### Searching among crystals of four elements for a given formation energy

The task is to find, among 10 crystals of four elements, one whose formation energy is -1.732 eV/atom within 0.030 eV/atom. Candidates are calculated one by one with optB86b-vdW, using VASP.

The table that follows lists the mean nearest-neighbour distance of each candidate, taken from earlier calculations.

| candidate | structure | mean nearest-neighbour distance (Å) |
|---|---|---|
| TiTaAl5W | P4/mmm | 2.766 |
| Al2GaAg3S6 | P31m | 2.416 |
| RbWN2F | P4/mmm | 2.190 |
| Mg2Hg3SeS4 | R3m | 2.515 |
| Cs4CdAsP | R3m | 3.114 |
| GaTlTeSe | P-3m1 | 2.673 |
| K4CdAsP | R3m | 2.946 |
| RbWAs2F | P4/mmm | 2.528 |
| CdSiAsP | I2_12_12_1 | 2.379 |
| HfTi2TaN4 | Pmm2 | 2.161 |

Earlier results for crystals of four elements show that those with a larger mean nearest-neighbour distance mostly have a higher formation energy. This trend guides the choice of candidates.

A first calculation, for RbWAs2F, yields a formation energy of -0.510 eV/atom.

Above the target as it is, this result calls for a crystal with a smaller mean nearest-neighbour distance. The choice falls on HfTi2TaN4, with 2.161 Å, which gives -1.720 eV/atom.

This crystal is the one sought, and the search ends after two runs.